# Target minimum direct gap in crystals that contain arsenic

The aim is to find which of 11 crystals that contain arsenic has a minimum direct gap of 1.4 eV, within 0.1 eV. The minimum direct gap is calculated for one candidate at a time with PBE+D3 in GPAW. The calculations use geometries relaxed earlier with PBEsol. The following table gives the known mean atomic mass of each candidate.

| candidate | mean atomic mass (u) |
|---|---|
| MgSiAs2 (I-42d) | 50.56 |
| Ag3AsSe3 (R3c) | 90.78 |
| Ga2In2AsP3 (Pmm2) | 67.12 |
| Al5GaAs6 (P31m) | 54.51 |
| Ga5SbAs4 (Cm) | 77.01 |
| BaNaCeAsO6 (F-43m) | 47.14 |
| Al2AsP (R3m) | 39.96 |
| Al2In4As3P3 (Cm) | 69.24 |
| Al2GaIn3As3P3 (Cm) | 65.49 |
| AlIn3As2P2 (Pm) | 72.90 |
| B2SbAs (R3m) | 54.58 |

The candidates are crystals that contain arsenic. For such crystals that contain arsenic, earlier results link a higher mean atomic mass with a smaller minimum direct gap in most cases. The choice relies on this link. Starting with Al2In4As3P3, the result is 0.8 eV. To bring the value up, B2SbAs is calculated next, with a lower mean atomic mass of 54.58 u. It yields 1.5 eV. With this result the target of 1.4 eV is met, and the search stops after two runs.